To find the biaxial strain in the (010) plane that brings the volume per atom of Zr2Hf5N7 (C2/m) to 11.79 Å³ (tolerance 0.02 Å³), we ran a series of PET-OMAD-S calculations in UPET. Only the settings -1, 0, +1 and +2 % are accessible in the present set of runs.

We started at 0 %, which gives 11.49 Å³. At this stage the result was too low. It is known that stretching a crystal usually gives it more volume, so +2 % was chosen next, giving 11.78 Å³. The result agrees with the target of 11.79 Å³ within the tolerance, so the search stopped here.